This part of the data set asks at which pressure the lattice parameter c of MgGeO3 (R-3) reaches 13.8871 Å, within 0.0090 Å. The answer comes from calculations with rigid-ion Morse in LAMMPS 22 Jul 2025. The data set contains runs for 0, 1.5, 3 and 6 GPa, and for no other settings.

Starting at 0 GPa, the calculation gives 13.9816 Å. At this point the value is too high. The search continues on the side given by the fact that pressure usually shortens the lattice parameters, which leads to 1.5 GPa and a result of 13.9325 Å.

Following a straight line through the two most recent runs, the target would be met at roughly 2.9 GPa. At 3 GPa, the nearest setting, the result is 13.8858 Å. This is within the tolerance, and the search ends after three runs.

The runs described above are summarised in the table below, in the order in which they were performed.

| pressure (GPa) | c (Å) |
|---|---|
| 0 | 13.9816 |
| 1.5 | 13.9325 |
| 3 | 13.8858 |